Using PBEsol+D3(BJ) in GPAW, we determine at which biaxial strain in the (0001) plane the band gap of Ga2SeS (P6_3mc) comes to 1.10 eV, within 0.01 eV. The runs were limited to -1.5, -1, -0.5 and 0 %, and any answer has to be chosen from among these settings.

At −0.5 %, the starting point, the result is 1.06 eV.

That lies too low. To learn which way the value moves, a second run is made at −1 %. It gives 1.10 eV.

At −1 % the result, 1.10 eV, lies close enough to 1.10 eV, and the search ends after two runs.